Starting from 12 crystals of two elements, candidates were calculated one by one with PET-OMat-S in UPET 0.3.1 to find one with a mean nearest-neighbour distance of 2.31 Å, within 0.04 Å.

The mean atomic mass was available for all candidates before the search and is shown in the following table.

```
candidate,structure,mean atomic mass (u)
Si3C,Cmcm,24
GeO2,P6_322,35
Cu7Si,Fm-3m,59
Ba3C,P6_3/mcm,106
Si11Ge,P-4m2,32
Cu3Sb2,Pn-3m,87
CdSe,NiAs type,96
Ni2Si,P6_3/mmc,48
GeB4,R-3m,23
LuPb2,I4/mmm,196
AgPt3,Cmmm,173
Nb3W4,Cm,145
```

For crystals of two elements, earlier results indicated that the mean nearest-neighbour distance is mostly larger where the mean atomic mass is higher. This was used to pick candidates.

AgPt3 was taken as the first candidate. Its mean nearest-neighbour distance was 2.79 Å. Since the value was too high, Ba3C was calculated next, as its mean atomic mass of 106 u was lower. The result was 2.82 Å. Contrary to the rule of thumb, Ba3C took the value further from the target. The mean atomic mass alone did not decide the outcome, and the search went on. Being too high, this pointed to a crystal with a lower mean atomic mass. The choice was GeO2, with 35 u, and it gave 1.75 Å. From the last two results, a straight line pointed to a mean atomic mass of about 72 u. The remaining crystal closest to this was Cu7Si, with 59 u. Its result was 2.56 Å. A linear estimate from the last two results placed the target near a mean atomic mass of 52 u. The closest remaining candidate was Ni2Si, at 48 u, which gave 2.33 Å. The value was within the tolerance, so this crystal was taken as the result of the search.